The Young's modulus across crystals of three elements: finding a match to a target

We have 12 crystals of three elements and want one with a Young's modulus of 152 GPa, give or take 20 GPa. The Young's modulus is obtained from PBEsol calculations in Quantum ESPRESSO, for one candidate after another. We already have the volume per atom for each candidate from previous calculations:

| candidate | volume per atom (Å³) |
|---|---|
| ScNiP (half-Heusler) | 14.7 |
| HfTaB4 (Pmmm) | 9.4 |
| Y2PS (P4/mmm) | 21.1 |
| B2PN (R3m) | 8.7 |
| LaScAs2 (P4/mmm) | 24.6 |
| NaSbN2 (R-3m) | 12.6 |
| NbRuAs (half-Heusler) | 17.1 |
| Rb4Br3Cl (Pm-3m) | 38.9 |
| In3BP4 (P-43m) | 21.1 |
| Cd3HgSe4 (P-43m) | 28.4 |
| WSiAs (P4/nmm) | 15.2 |
| Hf2SN2 (P6_3/mmc) | 14.0 |

In earlier results for crystals of three elements, candidates with a larger volume per atom have mostly had a lower Young's modulus, which points the search in a useful direction. For the first candidate, NbRuAs, the calculation gives 191 GPa. The value exceeds the target, so we turn to a crystal with a larger volume per atom. For Y2PS, at 21.1 Å³, the result is 161 GPa. The search is therefore over: this crystal meets the requirement.